Runs with GLLB-SC in GPAW are used to find a crystal with a band gap of 5.60 eV, within 0.10 eV. There are 11 crystals of space group P31m to choose from, and they are calculated one at a time. Atomic positions and cells were relaxed beforehand with PBE.

The table below lists the known mean atomic mass of each candidate.

| candidate | mean atomic mass (u) |
|---|---|
| ScAl2Ga3N6 | 33 |
| Si5SnC6 | 28 |
| Al5InSb6 | 82 |
| Ga5InAs3P3 | 65 |
| GaIn5P6 | 69 |
| MgZn5O6 | 37 |
| Zn3Pb3TeSe3S2 | 104 |
| Mg3Cd3Te2SeS3 | 70 |
| Zn3Cd3TeSe3S2 | 80 |
| Al5GaN6 | 24 |
| Al2In3BN6 | 41 |

Within crystals of space group P31m, the band gap is mostly smaller where the mean atomic mass is higher. This rule from earlier results directs the search.

Candidate 1 is Al2In3BN6, with a band gap of 1.73 eV. The value is below the target. The next candidate should have a lower mean atomic mass. Si5SnC6 has 28 u, and it gives 4.05 eV. Too low a value calls for a lower mean atomic mass. The next candidate is Al5GaN6, at 24 u. The result is 5.62 eV. This value is close enough to the target. No further crystal is checked.